At which share of In replaced by Al does the Young's modulus of In4As3P (Amm2) reach 78.7 GPa, within 1.0 GPa? Calculations with PBEsol in VASP 6.6.1 answer this. Runs can be made at 25, 50, 75 and 100 % only.

The first run, at 75 %, gives 94.6 GPa. The value is too high. With only one run, the direction is unclear. A run at 25 % gives 79.3 GPa. The value is within the tolerance of the target, so the search stopped.